Calculations with G0W0@PBEsol in VASP were run on one candidate at a time to find which of 11 crystals of space group R3m had a band gap of 2.953 eV, within 0.100 eV. All structures used here had been relaxed beforehand with PBE. The table below gives the known mean atomic mass of each candidate.

| candidate | mean atomic mass (u) |
|---|---|
| ScTaPd2Ge2 | 97 |
| Zr2Co2BiSb | 105 |
| BaTiO3 | 47 |
| ScTaPd2Si2 | 82 |
| ScTaPd2Sn2 | 113 |
| ZnSiN2 | 30 |
| TiGe2SnO6 | 41 |
| ScTaPd2Pb2 | 142 |
| Na3SbSe3S | 57 |
| SrTiSnPbO6 | 56 |
| GaAlSb2 | 85 |

Earlier results for crystals of space group R3m showed that those with a higher mean atomic mass mostly had a smaller band gap. This guided the choice of candidates.

The search began with Zr2Co2BiSb, whose band gap came out as 1.185 eV. Being too low, the value called for a crystal with a lower mean atomic mass. Na3SbSe3S, at 57 u, was chosen and gave 2.287 eV. To bring the value up toward the target, TiGe2SnO6 was taken next for its lower mean atomic mass of 41 u. The result was 2.954 eV. The tolerance was met with this crystal, and the search ended.